Finding the strain along [001] under uniaxial stress that gives YZn (CsCl type) a target volume per atom

This page tracks a search for the strain along [001] under uniaxial stress that brings the volume per atom of YZn (CsCl type) to 22.74 Å³ within 0.02 Å³, with each run done in MACE 0.3.16 at the MACE-MPA-0 level. Because runs can only be done at -3, -1.5, 0, +1.5 and +3 %, the question has to be settled at one of these settings.

The search begins at +3 %, where the value is 23.07 Å³. Our current value is too high. Physics points the way here: stretching a crystal usually gives it more volume. Following that, we moved to 0 % and obtained 22.86 Å³. From a straight line through the previous two points, the target should lie at roughly −1.7 %. Running at the nearest setting, −1.5 %, gives 22.74 Å³. This lies within the tolerance of the target, so the search ends here, after three runs.

Taken together, the calculations above make up the following sequence of runs.

```
strain (%)  volume per atom (Å³)
3                          23.07
0                          22.86
−1.5                       22.74
```